Which of 10 sheets that contain sulfur has an electron affinity of 4.557 eV, within 0.070 eV? Calculations with optB88-vdW in CP2K 2026.2, one candidate at a time, can find out.

Each candidate's band gap has been calculated before, and the values are listed below.

```
candidate,form,band gap (eV)
MoS2,single layer,1.611
ZrHfSnS6,single layer,1.048
ZrHfSe2S2,single layer,0.760
InS,"parallel, S over In",1.119
HfSeS,3 layers,0.675
CdSnSb2S6,single layer,0.905
Pb8SeS7,single layer,1.739
CdSnAs2S6,single layer,1.136
ZrSnS4,single layer,0.184
CdSnP2S6,single layer,2.046
```

Earlier results for sheets that contain sulfur show that those with a larger band gap mostly have a smaller electron affinity, which helps guide the choice. First up is HfSeS, with a result of 5.416 eV. Too high, then. Next is CdSnAs2S6, whose band gap of 1.136 eV is larger, and it yields 5.020 eV. Since the value is above the target, Pb8SeS7 follows, its band gap of 1.739 eV being larger. It returns 2.861 eV. To bring the value up, a crystal with a smaller band gap is chosen: MoS2, at 1.611 eV. It gives 4.518 eV. This is the crystal the search was looking for, found after four runs.